Objective: a density of 4.57 g/cm³ ± 0.01 g/cm³ for Ti8C5 (R-3m), reached by adjusting the strain along [0001] under uniaxial stress. Method: PBE, run in VASP. Calculations are restricted to the settings -1.5, -0.75, 0, +0.75 and +1.5 %.

The first run, at 0 %, gives 4.55 g/cm³. The result so far is too low, and stretching a crystal usually lowers its density. On that basis the search continues with -0.75 %, which returns 4.57 g/cm³. This is within tolerance of the target, and the search ends.